Finding the right biaxial strain in the (001) plane for the density of VCrB7C (Pm)

The aim was a density of 4.18 g/cm³ for VCrB7C (Pm), within 0.01 g/cm³, by adjusting the biaxial strain in the (001) plane. All runs were PBEsol calculations in ABINIT 10.8.3. I should mention that I'm limited to 0, +0.75, +1.5 and +2.25 %, and runs at any other setting aren't possible.

A first calculation at 0 % came out at 4.35 g/cm³.
So far the value had come out too high. As stretching a crystal usually lowers its density, the sensible next step was +1.5 %, and that run gave 4.24 g/cm³.
Fitting a straight line to the last two runs points to about +2.32 %. The run at +2.25 %, as close to that as the settings allow, gave 4.18 g/cm³.
That falls within the tolerance, so no further runs were needed.